## Finding the biaxial strain in the (001) plane at which NiPt7 (P2/m) reaches a given volume per atom

Problem: find the biaxial strain in the (001) plane for which the volume per atom of NiPt7 (P2/m) equals 15.367 Å³ within a tolerance of 0.030 Å³. Calculations use MACE-MPA-0 in MACE 0.3.16. Consider only -2, -1, 0, +1 and +2 %, since runs at any other setting are not possible here.

Start with 0 %. The result is 15.218 Å³.

The current result is too low. It is known that stretching a crystal usually gives it more volume. The search therefore moves to +1 %, which gives 15.355 Å³. Since this agrees with the target 15.367 Å³ within the tolerance, the search stops here.